### Screening of crystals of four elements for a target transverse speed of sound

A transverse speed of sound of 3.39 km/s, within 0.07 km/s, is sought among 10 crystals of four elements. For this purpose, the candidates are calculated individually with VASP at the PBE level. Earlier calculations provide the mean nearest-neighbour distance of every candidate, as summarised in the table below.

| candidate | mean nearest-neighbour distance (Å) |
|---|---|
| K2AlAgCl6 (Fm-3m) | 2.634 |
| YAlGaN3 (Cm) | 1.980 |
| AlIn2SbP2 (I-4m2) | 2.556 |
| Al3GaIn2As6 (P3m1) | 2.515 |
| NaLi2Rh3O6 (C2/m) | 2.103 |
| Cd2HgSeS2 (P3m1) | 2.606 |
| ZnCd3SeS3 (P3m1) | 2.505 |
| Li2Zn2AsP (P-4m2) | 2.522 |
| InAuPdPt (Pmm2) | 2.849 |
| Li3AlGa2O6 (P31m) | 1.811 |

Candidates were chosen with reference to earlier results for crystals of four elements, which show that a larger mean nearest-neighbour distance mostly goes with a lower transverse speed of sound.

The first candidate is ZnCd3SeS3, for which a transverse speed of sound of 2.00 km/s is obtained.

Since the value is too low, the search moves to a smaller mean nearest-neighbour distance. For YAlGaN3, with 1.980 Å, 3.72 km/s is obtained.

Based on a straight line through the last two values, the target lies at a mean nearest-neighbour distance of approximately 2.081 Å. The closest candidate not yet calculated is NaLi2Rh3O6, at 2.103 Å, and its result is 3.01 km/s.

The search for a crystal with 3.39 km/s was ended after three runs. The results indicate that such a crystal should have a mean nearest-neighbour distance between 1.980 Å and 2.103 Å, yet the untried candidates all lie outside this range. The closest result is that of YAlGaN3, 3.72 km/s.